### Locating a target maximum zone-centre phonon frequency without LO shift among crystals of the Cu3Au type

We want to find, among 10 crystals of the Cu3Au type, one whose maximum zone-centre phonon frequency without LO shift is 264.4 cm⁻¹ to within 6.0 cm⁻¹. Each candidate is calculated in turn with LDA in VASP.

Earlier calculations give the mean nearest-neighbour distance for every candidate, as listed in the following table.

```
candidate  mean nearest-neighbour distance (Å)
ScPt3                                   2.7798
LiIn3                                   3.1231
Al3Cu                                   2.7311
LaIn3                                   3.2923
InAg3                                   2.8923
MgIn3                                   3.1893
Ti3Hg                                   2.8544
FeNi3                                   2.4389
Ni3Au                                   2.5504
Ni3Ge                                   2.4730
```

In earlier results for crystals of the Cu3Au type, the mean nearest-neighbour distance and the maximum zone-centre phonon frequency without LO shift mostly move in opposite directions, those with a larger mean nearest-neighbour distance having a lower maximum zone-centre phonon frequency without LO shift. We follow this trend in choosing.

Starting with FeNi3, we obtain 293.6 cm⁻¹.

The result is too high. Following the rule of thumb, we pick Ni3Au, which has a larger mean nearest-neighbour distance of 2.5504 Å, and obtain 265.4 cm⁻¹.

This is the crystal that was sought, so the search ends here.